# Thickness of a film with (100) faces as a control of the surface energy in Si3C (Pmn2_1)

At which thickness of a film with (100) faces does the surface energy of Si3C (Pmn2_1) come to 1.440 J/m², within 0.009 J/m²? We answer this with PBEsol calculations in VASP 6.6.1. Calculations are available only at 5, 6.7, 8.4 and 10 Å.

We begin at 8.4 Å, which gives 1.343 J/m².

Since the result falls short of the target and the direction of change is not yet known, a second run follows at 5 Å, yielding 1.446 J/m².

The result meets the target of 1.440 J/m² within the tolerance, ending the search after two runs.